Which strain along [0001] under uniaxial stress gives AlBAs2 (R3m) a band gap of 0.308 eV? A deviation of up to 0.020 eV is accepted. The band gap is calculated with PBE in Elk 10.4.9. LDA was used for the relaxation that preceded these calculations. The available settings are -1.5, 0, +1.5 and +3 %. No others can be computed.

The first setting tried is 0 %. It yields 0.422 eV.
The value is too high, and one point gives no direction. A second run at +1.5 % gives 0.298 eV.
Close enough to the target of 0.308 eV. The search ends after two runs.